We look for the biaxial strain in the (001) plane at which ZrGeO4 (I4_1/a) has a volume per atom of 11.21 Å³ (to within 0.02 Å³), using CHGNet 0.3.0 in the chgnet package. Runs can be performed at 0, +1.5, +3 and +4.5 %, but not at any intermediate setting.

At 0 %, the first result is 10.88 Å³.
Because stretching a crystal usually gives it more volume, a value that is too low points toward +3 %. That run gives 11.21 Å³.
This matches the target of 11.21 Å³ within the tolerance, so the search ends.